Using VASP at the PBE level, we calculate the density of 16 crystals of space group P-6m2 one at a time until a value of 15.428 g/cm³, within 0.600 g/cm³, is found. The table below lists the previously known mean atomic mass of each candidate.

| candidate | mean atomic mass (u) |
|---|---|
| K3Be | 31.6 |
| ZrAl5N6 | 25.8 |
| CaHfS2 | 70.7 |
| KCd2P2 | 65.2 |
| HfWS4 | 81.8 |
| Ta5Cu | 161.4 |
| NaB4 | 13.2 |
| RhIr2 | 162.5 |
| CuSbSe4 | 83.5 |
| Zr2W | 122.1 |
| Ti3Si2 | 40.0 |
| Lu2MnBr | 121.2 |
| AlRu5 | 88.7 |
| ScAl4N | 27.8 |
| MoSb5 | 117.5 |
| CaBe2O3 | 17.7 |

In the case of crystals of space group P-6m2, earlier work shows that a higher mean atomic mass is largely associated with a higher density, and the search is steered accordingly.

CaBe2O3 is calculated first and gives 2.080 g/cm³. As this falls short of the target, a crystal with a higher mean atomic mass is chosen next: Ta5Cu, with 161.4 u, which gives 15.141 g/cm³. The target is reproduced within the tolerance, and this crystal is accordingly selected.